### Crystals that contain fluorine: search by minimum direct gap

Target: a minimum direct gap of 7.142 eV ± 0.200 eV, among 9 crystals that contain fluorine. Each minimum direct gap is calculated individually with PBE in Quantum ESPRESSO 7.5. Structure relaxation was done earlier, with r2SCAN.

For all candidates, the mean atomic mass is known in advance:

| candidate | structure | mean atomic mass (u) |
|---|---|---|
| Cs2InAgF6 | Fm-3m | 60.25 |
| Cs2SiF6 | Fm-3m | 45.32 |
| KAsF6 | R-3 | 28.50 |
| CaF2 | Pnma | 26.02 |
| YSeF | R-3m | 62.29 |
| K2PdF4 | P4/mmm | 37.23 |
| YSF | R-3m | 46.65 |
| NaSbF6 | Fm-3m | 32.34 |
| Tl6SiGeF14 | Cmmm | 72.41 |

Previous results for crystals that contain fluorine show mean atomic mass and minimum direct gap moving in opposite directions in most cases, with a higher mean atomic mass usually paired with a smaller minimum direct gap. This guides the selection.

The first candidate is Tl6SiGeF14, with a minimum direct gap of 3.550 eV. The value falls short. Cs2SiF6, with a lower mean atomic mass of 45.32 u, is tried next and gives 7.201 eV. It is the crystal that was looked for, found after two runs.